For ZnCdO2 (Cm), the question is which biaxial strain in the (001) plane yields a volume per atom of 14.243 Å³, within 0.020 Å³. The answer is sought through PET-OMat-S+D3(BJ) calculations performed with UPET 0.3.1. Results can be obtained at -3, -2, -1 and 0 %. Intermediate or additional settings are not available.

A first calculation is made at -1 %, with the result 14.122 Å³. At this stage the result is too low. It is known that stretching a crystal usually gives it more volume. The search therefore moves to 0 %, where the value is 14.235 Å³. The target is thereby reached within the tolerance, which ends the search after a total of two runs.